Using SevenNet-l3i5 in SevenNet 0.13.0, we searched for the shear strain between [1-100] and [0001] that brings the mean nearest-neighbour distance of TaNbMo2P4 (P3m1) to 2.4784 Å, with a tolerance of 0.0030 Å. Our runs are restricted to 0, +1.8, +3.6 and +5.4 %, which means any answer must come from among these points.

We began at +5.4 % and obtained 2.4389 Å.
After the first run, made at an extreme of the range, came out too low, the direction of the search was fixed, and the following run at +3.6 % produced 2.4572 Å.
Following a straight line through the previous two results, we expected to meet the target at about +1.5 %. The closest available setting, +1.8 %, gave 2.4765 Å.
That is close enough to the target of 2.4784 Å, and no further runs were needed.